The share of Ti replaced by Nb at which TiB2 (P6/mmm) reaches a given mean nearest-neighbour distance

The task here is to find the share of Ti replaced by Nb at which the mean nearest-neighbour distance of TiB2 (P6/mmm) comes to 1.9704 Å, within 0.0030 Å. We answer it by calculation with PBEsol in VASP. We are restricted to the settings 0, 33.3, 66.7 and 100 %, since these are the only ones for which calculations can be run.

We begin at 100 % and obtain 2.0005 Å. A value that is too high at the very edge of the range leaves only one side to search. Of the settings on that side, 33.3 % comes next. It gives 1.9616 Å. Between the results at 33.3 % and 100 % lies the target, so we calculate next at 66.7 %, which lies between them, and find 1.9724 Å. This lies within the tolerance of the target, so the search ends after three runs.

All runs discussed so far are collected in the following table, in the order in which they were carried out.

```
share replaced (%)	mean nearest-neighbour distance (Å)
100	2.0005
33.3	1.9616
66.7	1.9724
```